**Picking one of the films that contain aluminium by its ionisation energy**

Among 8 films that contain aluminium, we looked for one with an ionisation energy of 4.6 eV, within 0.1 eV. The ionisation energy was calculated with r2SCAN in VASP, candidate by candidate. Before these calculations, the structures were relaxed with PBEsol. Earlier calculations gave the band gap of each candidate. The table lists them.

| candidate | crystal structure | film | band gap (eV) |
|---|---|---|---|
| Al3P2N(110) | – | 12 Å, N at the surface | 1.01 |
| InAlN2(11-20) | – | 8 Å, In at the surface | 1.40 |
| AlAgS2(110) | I-42d | 9.9 Å | 2.46 |
| AlIn2P3(11-20) | P3m1 | 8.1 Å | 1.69 |
| AlBN2(11-20) | P3m1 | 8.6 Å | 3.13 |
| Sc3Al2N5(100) | C2/m | 13.2 Å | 1.23 |
| Al2AsP(11-20) | R3m | 7.9 Å | 1.55 |
| AlP(110) | zinc blende | 17.4 Å | 1.46 |

The choice followed earlier results for films that contain aluminium. In these, the ionisation energy was mostly higher where the band gap was larger.

The first candidate was AlP(110). Its ionisation energy came out as 6.0 eV. Too high. The next candidate needed a smaller band gap. Sc3Al2N5(100) had 1.23 eV and gave 4.1 eV. A linear estimate placed the target at a band gap of about 1.29 eV. Among the remaining crystals, InAlN2(11-20) was closest at 1.40 eV. It came out at 5.5 eV. The search ended without a match. The results so far and the search rule put the wanted band gap between 1.23 eV and 1.40 eV. No untried candidate lay in that range. The closest result was that of Sc3Al2N5(100), at 4.1 eV.